Here the strain along [010] under uniaxial stress serves as the setting to be tuned. The goal is a minimum direct gap of 2.223 eV for AlGaInP3 (Cm), within 0.010 eV, as calculated with HSE06@PBE in GPAW. Each crystal structure had first been relaxed using PBE. Only the settings -4.5, -3, -1.5 and 0 % are accessible in the calculations.

A first calculation is made at -4.5 %. It yields 2.015 eV. The first run was made at an extreme setting. Its result was too low. This left only the settings on one side as candidates. The next choice was -3 %, which gave 2.172 eV.

The change was in the right direction but insufficient. The search continues at -1.5 %, which yields 2.227 eV. The result meets the target of 2.223 eV within the tolerance. No further run is needed, and the search ends after three runs. Interpolation between the calculated points gives about -1.61 % for exactly 2.223 eV.